Calculations at the MACE-MPA-0 level in MACE were used to locate the biaxial strain in the (110) plane at which Sr3Ru2O7 (I4/mmm) attains a density of 6.031 g/cm³, to within 0.010 g/cm³. Runs can be carried out only at -2, -1, 0, +1 and +2 %, with no intermediate settings.

We began at 0 %, which yields 5.913 g/cm³. With the current value too low, the choice of the next setting follows from the fact that stretching a crystal usually lowers its density. Accordingly, -2 % is calculated next and yields 6.028 g/cm³. The result lies close enough to 6.031 g/cm³ to fall within the tolerance, and no further runs are needed.